Choosing the biaxial strain in the (10-10) plane for a set minimum direct gap in SeCO (R3m)

Wanted is the biaxial strain in the (10-10) plane at which the minimum direct gap of SeCO (R3m) comes to 7.66 eV, give or take 0.02 eV. The answer comes from calculations with DD-r2SCANH in the unnamed plane-wave code. The structures were relaxed with HSE06+D3 before these calculations. Results can be obtained at 0, +1.5, +3 and +4.5 % only.

The search begins at 0 %, which gives 7.56 eV. The first run used a setting at one end of the range. Its value was too low. Only settings on one side remain. The next run uses +1.5 %. It gives 7.67 eV. The result is close enough to the target. No further runs are needed.